We want to find, among 12 crystals that contain yttrium, one with a maximum zone-centre phonon frequency without LO shift of 89.73 cm⁻¹, give or take 20.00 cm⁻¹. Candidates are calculated one after another with optB88-vdW in CP2K 2026.2.

The table below gives the mean atomic mass of each candidate, which is already known.

```
candidate             mean atomic mass (u)
YRh (CsCl type)                       95.9
YHg (CsCl type)                      144.7
Y2Ge2Te5 (P-3m1)                     106.8
YCd (CsCl type)                      100.7
YAlInN3 (P3m1)                        45.5
YZn (CsCl type)                       77.1
YBi (rock salt)                      148.9
YCd3 (Fm-3m)                         106.5
YSc2InN4 (Pmmm)                       43.7
YH2 (fluorite)                        30.3
YPtSb (half-Heusler)                 135.2
YAu (CsCl type)                      142.9
```

Among crystals that contain yttrium, a higher mean atomic mass has mostly gone with a lower maximum zone-centre phonon frequency without LO shift in earlier results. We use this to choose the next candidate.

The first candidate is Y2Ge2Te5, and its maximum zone-centre phonon frequency without LO shift comes out as 187.15 cm⁻¹.

The result is too high. Choosing a higher mean atomic mass, we take YPtSb, whose mean atomic mass is 135.2 u, and get 174.71 cm⁻¹.

Too high, then, so we look for a higher mean atomic mass and pick YHg (144.7 u). The result is 95.05 cm⁻¹.

This is the crystal we were looking for, so the search ends here.